The aim is to find which of 13 crystals that contain tungsten has a formation energy of −1.077 eV/atom, within 0.090 eV/atom. The formation energy is calculated for one candidate at a time with vdW-DF-C09 in SIESTA.

The mean nearest-neighbour distance of each candidate is known from earlier calculations and is listed below.

```
candidate           mean nearest-neighbour distance (Å)
TiWO4 (P-6m2)                                    2.0173
HfWN (Cm)                                        2.1206
TiWN (Cm)                                        2.0704
W2S5O (I4/mmm)                                   2.1747
TaNbW2Te8 (P-6m2)                                2.7723
TaNbW4 (Cmmm)                                    2.7334
WO3 (P4/nmm)                                     1.8389
HfW3N4 (Cmmm)                                    2.1511
VWC2 (Pmm2)                                      2.1429
WO3 (ReO3 type)                                  1.9070
WO3 (P6/mmm)                                     1.9085
Sr3CaZn2W2O12 (P1)                               2.0490
WO3 (Cmcm)                                       1.8232
```

The choice is guided by earlier results for crystals that contain tungsten: a higher formation energy is mostly found where the mean nearest-neighbour distance is larger.

The search starts with VWC2, which gives −0.216 eV/atom. The result is too high, so the next candidate has a smaller mean nearest-neighbour distance: WO3 (ReO3 type), at 1.9070 Å. It gives −2.296 eV/atom. Joining the two most recent results by a straight line indicates a mean nearest-neighbour distance of about 2.0453 Å. Among those left, Sr3CaZn2W2O12 (2.0490 Å) lies nearest and gives −2.899 eV/atom. The value for Sr3CaZn2W2O12 went the wrong way, which shows that mean nearest-neighbour distance does not fully determine the result. The search continues. To bring the value up, HfWN is calculated next, with a larger mean nearest-neighbour distance of 2.1206 Å. It yields −1.069 eV/atom. This crystal meets the target, which ends the search.